The aim is the biaxial strain in the (0001) plane at which GeTe (R3m) has a band gap of 0.70 eV (tolerance 0.02 eV). Runs were done with r2SCAN in GPAW. The setting can only take the values -2, -1, 0, +1 and +2 %.

A first run at 0 % yields 0.57 eV. Below the target, and one run cannot tell which way to move. At -1 %: 0.49 eV. A straight-line estimate through the last two runs gives about +1.6 %. Running the nearest setting, +2 %, yields 0.70 eV. The target was 0.70 eV, and this result is within the tolerance, which ends the search.